Minimum direct gap of HfSiC2 (P3m1) as a function of biaxial strain in the (0001) plane

This experiment determines, with PBEsol in GPAW, the biaxial strain in the (0001) plane at which HfSiC2 (P3m1) has a minimum direct gap within 0.030 eV of 1.436 eV. Only the settings -1.6, -0.8, 0, +0.8 and +1.6 % are available for the calculations.

At 0 % the first result is 1.276 eV.

Too low. To learn which direction raises it, the next run is at +1.6 %, which gives 1.597 eV.

The last two runs, joined by a straight line, place the target at about +0.80 %. At +0.8 %, the nearest setting available, the result is 1.453 eV.

With this result inside the tolerance, the search is concluded.